### Searching films that contain gallium for a target surface energy

The question here is which of 10 films that contain gallium has a surface energy of 1.94 J/m², within 0.06 J/m², with the surface energy calculated for one candidate at a time at the SevenNet-l3i5 level in SevenNet 0.13.0. For each of the candidates, the mean nearest-neighbour distance has already been calculated in earlier work, and these values are collected in the table below.

| candidate | crystal structure | film | mean nearest-neighbour distance (Å) |
|---|---|---|---|
| AlGa2As2P(11-20) | P3m1 | 8.0 Å | 2.4032 |
| Al4GaCo5(110) | P4/mmm | 8.0 Å | 2.4244 |
| Al3Ga2(010) | C2/m | 5.9 Å | 2.7451 |
| GaP(11-20) | wurtzite | 9.7 Å | 2.3500 |
| Ga2SbAs(11-20) | R3m | 8.5 Å | 2.5082 |
| Al2Ga3AsP4(11-20) | R3m | 5.9 Å | 2.3618 |
| Ga3SbAsP(11-20) | P3m1 | 8.1 Å | 2.4387 |
| Al2GaInN4(100) | I-4 | 4.6 Å | 1.8193 |
| Ti2GaC(10-10) | P6_3/mmc | 10.5 Å | 2.2510 |
| AlGaAg2As2I2(100) | C2 | 6.1 Å | 2.5810 |

For films that contain gallium, earlier results show that the mean nearest-neighbour distance and the surface energy mostly move in opposite directions, with a larger mean nearest-neighbour distance usually coinciding with a lower surface energy, and the search made use of this. Calculated first, AlGaAg2As2I2(100) has a surface energy of 0.20 J/m². The value lies below the target, which points to a candidate whose mean nearest-neighbour distance is smaller. For Al2GaInN4(100), with 1.8193 Å, the result is 1.95 J/m². As this result meets the target within the tolerance, this crystal is the one being looked for, and the search was complete after two runs.